Problem: for LaAlO3 (cubic perovskite), which strain along [110] under uniaxial stress brings the density to 6.57 g/cm³ within 0.01 g/cm³? Each trial is a PBEsol calculation in VASP 6.6.1. We may compute the crystal at -3, -1.5, 0, +1.5 and +3 % and at no other setting.

A first run at +3 % yields 6.51 g/cm³. Because stretching a crystal usually lowers its density, a result that is too low calls for 0 % next. It gives 6.62 g/cm³. A linear estimate gives about +1.4 %. The nearest setting that can be run is +1.5 %. It gives 6.57 g/cm³. This lies within the tolerance, so the search ends after three runs.

For reference, all runs of this exercise are tabulated below in the order performed.

| strain (%) | density (g/cm³) |
|---|---|
| 3 | 6.51 |
| 0 | 6.62 |
| 1.5 | 6.57 |